This section asks which thickness of a film with (10-10) faces gives MgTe (wurtzite) an electron affinity of 3.451 eV, within 0.020 eV. Each run is a WC calculation in Quantum ESPRESSO 7.5. The crystal structures had been relaxed beforehand with PBE. The calculations are limited to a fixed set of settings, namely 4, 8, 12 and 16 Å.

At 16 Å, the starting point, the result is 3.495 eV.
Next came 8 Å, which gave 3.401 eV. It was chosen because the first run, made at the outermost setting, had produced a value that was too high, leaving only the settings on one side.
The target lies between the results at 8 Å and 16 Å, so we try 12 Å, which lies between them. It gives 3.453 eV.
Since this lies within the tolerance, no further runs are needed.